# Finding the share of Ga replaced by Al at which Ga2AsP (P3m1) attains a chosen lattice parameter c

At what share of Ga replaced by Al does Ga2AsP (P3m1) reach a lattice parameter c of 6.5191 Å, within 0.0010 Å? I addressed this with a series of PBE calculations in VASP. Calculations can be carried out only at the following settings: 0, 33.3, 50, 83.3 and 100 %.

I began at 100 % and obtained 6.5130 Å. My first run, at an end of the range of settings, fell short of the target. With every remaining setting on one side of it, I continued with 83.3 % and obtained 6.5187 Å. This meets the target: at 83.3 % the value is 6.5187 Å, reached after two runs.